### Solving for pressure: the volume per atom of Ge3Te2Se (C2/m)

The task: find the pressure at which Ge3Te2Se (C2/m) has a volume per atom of 24.434 Å³, to within 0.080 Å³. We compute with r2SCAN in VASP 6.6.1. Only 0, 1, 2, 3 and 4 GPa are available as settings for the runs.

A first run at 0 GPa returns 25.085 Å³. We know that pressure lowers the volume per atom. With the current value too high, this points to 2 GPa, which yields 24.255 Å³.

Between 0 GPa and 2 GPa the value crosses the target, so we pick 1 GPa. The result is 24.646 Å³. Neither 1 GPa nor 2 GPa gives a result within the tolerance, although the target 24.434 Å³ lies between them and no setting exists in between. The best available choice is 2 GPa, with 24.255 Å³. A linear estimate puts the target near 1.5 GPa.